### Adjusting the biaxial strain in the (0001) plane until SiSnC2 (R3m) has the required volume per atom

I looked for the biaxial strain in the (0001) plane at which the volume per atom of SiSnC2 (R3m) hits 13.39 Å³ (tolerance 0.03 Å³), using PBEsol in VASP 6.6.1. Runs are only available at 0, +0.8, +1.6 and +2.4 %.

At 0 % the result is 13.05 Å³. The value is too low, and since stretching a crystal usually gives it more volume, the next run uses +1.6 %. It gives 13.40 Å³.

Close enough to 13.39 Å³, so that ends the search after two runs. Interpolated, the exact value 13.39 Å³ falls at about +1.554 %.